Out of 10 crystals with the wurtzite structure, the aim was to find one with a minimum direct gap of 4.07 eV, allowing 0.10 eV. Candidates were calculated one after another with WC in Quantum ESPRESSO.

The volume per atom of each candidate was already known from earlier calculations and is listed below.

| candidate | volume per atom (Å³) |
|---|---|
| LiF | 10.064 |
| BAs | 13.655 |
| ZnTe | 28.008 |
| MgTe | 33.488 |
| InP | 25.539 |
| AlN | 10.524 |
| GaN | 11.434 |
| MgSe | 26.211 |
| AlSb | 29.131 |
| BeTe | 22.177 |

Among crystals with the wurtzite structure, earlier results showed that the minimum direct gap was mostly smaller where the volume per atom was larger. The search followed this trend.

A first run was made for AlSb, giving 0.95 eV.

The last value fell short of the target, so BAs, with its smaller volume per atom of 13.655 Å³, was calculated next, giving 2.12 eV.

Since the value was below the target, the search moved to a smaller volume per atom with LiF, at 10.064 Å³, which gave 7.58 eV.

Drawing a straight line through the last two results, we estimated that the target lay at a volume per atom of about 12.372 Å³. The closest remaining candidate was GaN (11.434 Å³), which gave 1.81 eV.

The value lay below the target, so the search moved to a smaller volume per atom. For AlN, with 10.524 Å³, the calculation gave 4.02 eV.

The value was close enough to 4.07 eV, and the search stopped with this crystal.